We searched among 12 crystals that contain selenium for one with a Fermi velocity of 8.3 ×10⁵ m/s, within 0.3 ×10⁵ m/s, calculating the Fermi velocity of one candidate at a time with PBEsol in CP2K 2026.2.

Before the search, we gathered the mean nearest-neighbour distance of each candidate from earlier calculations:

| candidate | mean nearest-neighbour distance (Å) |
|---|---|
| Mn2SeS (P3m1) | 2.44 |
| Cd2TeSe (R-3m) | 2.90 |
| ScSe (rock salt) | 2.71 |
| CdSe (rock salt) | 2.83 |
| ScCoTeSe (P3m1) | 2.56 |
| Ru2AsSe (Pmm2) | 2.49 |
| LaSe (rock salt) | 3.03 |
| CsGaTeSe (Pmm2) | 2.76 |
| BiSe (rock salt) | 3.06 |
| NiSe (P4_2/mmc) | 2.31 |
| CoSe (rock salt) | 2.44 |
| PdSe (P4_2/mmc) | 2.45 |

Earlier data on crystals that contain selenium showed a larger mean nearest-neighbour distance mostly paired with a higher Fermi velocity. The next candidate was chosen with this in mind.

We began with CoSe and obtained 3.8 ×10⁵ m/s. The value lay below the target, so the search moved to a larger mean nearest-neighbour distance. For Cd2TeSe, with 2.90 Å, the calculation gave 4.8 ×10⁵ m/s. The last value fell short of the target, so BiSe, with its larger mean nearest-neighbour distance of 3.06 Å, was calculated next, giving 9.9 ×10⁵ m/s. A straight line through the last two results put the target at a mean nearest-neighbour distance of about 3.01 Å. Of the remaining candidates, LaSe came nearest, at 3.03 Å, and gave 8.3 ×10⁵ m/s. At 8.3 ×10⁵ m/s, the result for LaSe met the target, and four runs had been needed in all.